## Searching crystals that contain aluminium for a target formation energy

Which of these 11 crystals that contain aluminium has a formation energy of -0.856 eV/atom, give or take 0.050 eV/atom? We go through them one by one, computing the formation energy with PET-MAD-S 1.6+D3(BJ) in UPET. Here is the volume per atom for each candidate, taken from earlier calculations:

```
candidate	structure	volume per atom (Å³)
Al4TeSe2S	P3m1	25.42
AlGa2As3	Cmc2_1	22.52
Sc4AlGaN6	Pmmm	10.43
AlB5Sb3N3	C2	18.29
YAl5N6	P2/m	9.23
Al2AsPSe4S4	P2	26.34
AlGa3In2As3P3	P1	22.89
Al3GaP2N2	Cmc2_1	14.75
ScAl2Ga3P6	P3m1	21.01
ScAlB2N4	Pm	8.48
ScAlN2	P4/mmm	9.83
```

We lean on earlier results for crystals that contain aluminium here, which show that those with a larger volume per atom mostly also have a higher formation energy.

First up is AlGa2As3, which gives -0.480 eV/atom.

We're above the target, so we pick AlB5Sb3N3, whose volume per atom of 18.29 Å³ is smaller. That gives 0.129 eV/atom.

Contrary to the rule of thumb, AlB5Sb3N3 ends up further from the target. Clearly more than the volume per atom matters, but the search continues. We're above the target, so we pick ScAlB2N4, whose volume per atom of 8.48 Å³ is smaller. That gives -1.184 eV/atom.

The linear estimate from the last two results is a volume per atom of about 10.93 Å³. Of those left, Sc4AlGaN6 is nearest, with 10.43 Å³, and it comes out at -1.779 eV/atom.

That went the wrong way: Sc4AlGaN6 takes us further from the target, which shows the volume per atom alone doesn't decide it. We keep going. Since that is too low, Al3GaP2N2, with a larger volume per atom of 14.75 Å³, is next. Result: -0.847 eV/atom.

So this is the crystal we were looking for.